Screening crystals of three elements by density

Which of 15 crystals of three elements has a density of 4.05 g/cm³, within 0.30 g/cm³? I calculate the density with PET-OMat-S in UPET 0.3.1, one candidate at a time. I already have the mean atomic mass for every candidate, as listed here.

```
candidate     structure  mean atomic mass (u)
NbVC2               P-6                    42
TiAlB4             Pmmm                    20
Fe2CoNi            Pmm2                    57
Zr2HfN3           P-3m1                    67
Ga6PN5             P31m                    43
FeCoPd2            Cmmm                    82
InCo2Cu            P3m1                    74
MgCd3S4            Amm2                    61
Ta3Mn3Sb2          Pmm2                   119
ZrHfSi2          P2_1/m                    81
Be4HgTe5            I-4                    87
ZrTa3C4            Pmmm                    85
LaNiBi     half-Heusler                   136
Fe4Co5Pt           Cmmm                    71
TiGeO4            F-43m                    31
```

Among crystals of three elements, those with a higher mean atomic mass have mostly shown a higher density in earlier results. I relied on this when selecting candidates.

My first calculation is for LaNiBi and gives 8.84 g/cm³.

Since the value is above the target, I choose ZrTa3C4, whose mean atomic mass is lower at 85 u. Its result is 12.19 g/cm³.

Contrary to the rule of thumb, ZrTa3C4 took the value further from the target. The mean atomic mass clearly does not decide everything, and I go on. To bring the value down, I pick TiAlB4, with a lower mean atomic mass (20 u), and get 3.85 g/cm³.

This is the crystal I was looking for.